### Adjusting the biaxial strain in the (110) plane to reach a required volume per atom of CuPN2 (I-42d)

For CuPN2 (I-42d), the biaxial strain in the (110) plane is sought at which the volume per atom comes to 9.23 Å³ (within 0.02 Å³). Calculations with LDA in CP2K were used for this. Apart from -2.4, -1.6, -0.8 and 0 %, no settings are accessible to the runs.

At 0 %, a value of 9.27 Å³ is obtained. The value so far is too high. Since stretching a crystal usually gives it more volume, the next run uses -0.8 %, which gives 9.18 Å³. No available setting reaches the target of 9.23 Å³ within tolerance. It is bracketed by the neighbouring settings -0.8 % and 0 %, of which 0 % is closer, with 9.27 Å³. From a straight line between the two results, the target would be met at about -0.36 %.